Search over pressure for a chosen density of HgMo4Pb (C2/m)

This section searches for the pressure at which HgMo4Pb (C2/m) has a density of 12.889 g/cm³, within 0.040 g/cm³. The runs use PBEsol in GPAW. The data set covers 0, 3, 6 and 12 GPa and no intermediate settings.

The search opens with a run at 0 GPa, which gives 12.703 g/cm³. It is known that pressure raises the density. With the current value too low, the next setting is 6 GPa, and it gives 13.099 g/cm³. A straight line through the last two runs reaches the target at about 2.8 GPa. The nearest available setting is 3 GPa, which gives 12.907 g/cm³. With the target of 12.889 g/cm³ met within the tolerance, the search ends.

Each run mentioned so far is given below, in order of execution.

```
pressure (GPa)  density (g/cm³)
0                        12.703
6                        13.099
3                        12.907
```